Among crystals that contain thallium, a crystal with the wanted c-axis product of resistivity and mean free path

Which of 10 crystals that contain thallium has a c-axis product of resistivity and mean free path of 18.203 ×10⁻¹⁶ Ω m², within 2.000 ×10⁻¹⁶ Ω m²? To answer this, we run PBEsol calculations in VASP, one candidate at a time. From earlier calculations, I already know the volume per atom of every candidate:

| candidate | volume per atom (Å³) |
|---|---|
| In2Tl (P6/mmm) | 27.1 |
| TlCo2Se2 (I4/mmm) | 18.8 |
| TlBi2 (P6/mmm) | 30.6 |
| TlCd (P4/mmm) | 25.2 |
| TlCu2S2 (I4/mmm) | 18.3 |
| TlCu2Te2 (I4/mmm) | 23.5 |
| TlNi2Se2 (I4/mmm) | 19.1 |
| GaTlTe2 (R-3m) | 28.0 |
| InTl (R-3m) | 27.0 |
| Na2Tl (P6/mmm) | 27.6 |

Earlier results for crystals that contain thallium show that those with a larger volume per atom mostly have a smaller c-axis product of resistivity and mean free path. I use this to guide the choice. The first candidate is In2Tl, and its c-axis product of resistivity and mean free path is 10.240 ×10⁻¹⁶ Ω m². The value falls short of the target. We therefore try TlCd, which has a smaller volume per atom of 25.2 Å³, and obtain 7.828 ×10⁻¹⁶ Ω m². The rule of thumb fails for TlCd, whose result lies further from the target. Clearly the volume per atom does not tell the whole story, and the search goes on. To raise the result, we look for a crystal with a smaller volume per atom. TlNi2Se2, at 19.1 Å³, gives 18.620 ×10⁻¹⁶ Ω m². This matches 18.203 ×10⁻¹⁶ Ω m² within the tolerance, so the search ends here after three runs.